Using MACE-MPA-0 in MACE 0.3.16, we calculate the maximum zone-centre phonon frequency without LO shift of 13 crystals of space group P-43m one by one until a value of 187 cm⁻¹, within 20 cm⁻¹, is found. The mean atomic mass of each candidate is already known and is listed below.

| candidate | mean atomic mass (u) |
|---|---|
| In4SbAs3 | 100.73 |
| Mg3Pd3As4 | 69.19 |
| GaIn3N4 | 58.78 |
| B4Sb3P | 54.94 |
| Ga4Sb3P | 84.39 |
| Y4MgP4O | 51.98 |
| Al4Sb3P | 63.02 |
| Cu4Sn4AsP3 | 74.74 |
| GeSn3Pb4 | 157.19 |
| CuBC4N4 | 17.84 |
| In4Sb3P | 106.94 |
| Ta3SiGe4 | 107.68 |
| Zr3GeO8 | 39.52 |

Among crystals of space group P-43m, a higher mean atomic mass mostly goes with a lower maximum zone-centre phonon frequency without LO shift, according to earlier results. The search uses this trend. The first candidate is Ga4Sb3P, with a calculated maximum zone-centre phonon frequency without LO shift of 323 cm⁻¹. To lower the result, we select In4SbAs3, with a higher mean atomic mass of 100.73 u. Its value is 198 cm⁻¹. This matches the target of 187 cm⁻¹, so the search ends with this crystal.